### Ce3ZrO8 (C2/c): finding the biaxial strain in the (010) plane that gives the wanted density

This page records a search for the biaxial strain in the (010) plane that brings the density of Ce3ZrO8 (C2/c) to 6.34 g/cm³ (tolerance 0.02 g/cm³), using PET-OMat-S in UPET. The only settings available for runs are 0, +1.2, +2.4 and +3.6 %.

I started at 0 %, which gives 6.66 g/cm³. The result so far is too high. Since stretching a crystal usually lowers its density, I moved to +1.2 %, which gives 6.55 g/cm³. The linear estimate from the last two points is about +3.5 %. I ran the closest available setting, +3.6 %, and got 6.34 g/cm³. That is close enough to 6.34 g/cm³, so I ended the search here.